The question addressed here is what strain along [010] under uniaxial stress gives Nb4AsP3 (C2) a density of 6.94 g/cm³, within 0.01 g/cm³. It is answered by a sequence of PET-OMAD-S calculations in UPET 0.3.1. Calculations are available only at the following settings: 0, +1, +2 and +3 %.

The search begins at +1 %, where the result is 6.97 g/cm³. So far the result is too high. It is known that stretching a crystal usually lowers its density. The search therefore moves to +2 %, which yields 6.94 g/cm³. The deviation from the target is within the tolerance, and the search stops here.